Using PBEsol in GPAW 26.7.0, we searched for the biaxial strain in the (001) plane giving a density of 8.87 g/cm³ for FeCo (Cmmm), to within 0.02 g/cm³. Runs were possible only at -3, -2, -1 and 0 %.

At 0 %, the first result was 8.63 g/cm³.

Because stretching a crystal usually lowers its density, and the value so far was too low, we moved to -2 %. It gave 8.86 g/cm³.

This was within the tolerance, and the search ended after two runs.